Volume per atom of WMo2N3 (C2/m) and the biaxial strain in the (001) plane required for a given value

Calculations with PET-MAD-S 1.6 in UPET 0.3.1 are carried out at several values of the biaxial strain in the (001) plane until the volume per atom of WMo2N3 (C2/m) lies within 0.02 Å³ of 10.36 Å³. The available runs are limited to the settings 0, +1, +2 and +3 %.

Starting at 0 %, one obtains 9.98 Å³. The last value was too low, and stretching a crystal usually gives it more volume. Accordingly, +2 % is tried next and yields 10.23 Å³.

Drawing a straight line through the two latest results gives roughly +3.0 %. The run is made at +3 %, the nearest available, and returns 10.35 Å³. This falls within the tolerance of the target, so the search ends.